### Picking one of the crystals of space group Cm by its minimum direct gap

Using PBEsol in FLEUR, we calculate the minimum direct gap of 11 crystals of space group Cm, one at a time, until we find one at 0.38 eV within 0.06 eV. Before these calculations, all structures were relaxed with PBE.

Here is the mean atomic mass of each candidate, known before the search begins.

| candidate | mean atomic mass (u) |
|---|---|
| Y5GaN6 | 49.86 |
| AlIn3O6 | 46.74 |
| Ga5InN6 | 45.62 |
| ScGa5N6 | 39.80 |
| SiGeN2O | 28.95 |
| Hf2Pt2SeS7 | 87.54 |
| Ge2Bi2Te5 | 133.47 |
| AlGa2InO6 | 37.72 |
| Pt2Sn2SeS7 | 77.58 |
| CdPb4Te2Se3 | 143.33 |
| SnPb4Te2Se3 | 143.96 |

Earlier results for crystals of space group Cm show that those with a higher mean atomic mass mostly have a smaller minimum direct gap. We use this to guide the choice among the candidates. Starting with Hf2Pt2SeS7, we find a minimum direct gap of 0.77 eV. We are too high, which points to a crystal with a higher mean atomic mass. With 133.47 u, Ge2Bi2Te5 fits, and it gives 0.38 eV. This crystal matches the target of 0.38 eV, so the search ends after two runs.